### Finding the pressure at which CoMo2 (fluorite) reaches a target mean nearest-neighbour distance

Calculations with AM05 in VASP 6.6.1 are used to find the pressure at which the mean nearest-neighbour distance of CoMo2 (fluorite) equals 2.443 Å within 0.003 Å. The available settings are 0, 4, 8 and 16 GPa. No other setting can be run.

The search begins at 0 GPa, with a result of 2.449 Å. It is known that pressure usually brings the atoms closer together. Because the current value is too high, the next run used 8 GPa and obtained 2.422 Å. The target lies between the results at 0 GPa and 8 GPa, so 4 GPa comes next. It gives 2.435 Å. No setting reaches the target. The neighbouring settings 0 GPa and 4 GPa bracket 2.443 Å, but neither result is within the tolerance. The closer one is 0 GPa, at 2.449 Å, and a straight line between the two results would reach the target at about 1.7 GPa.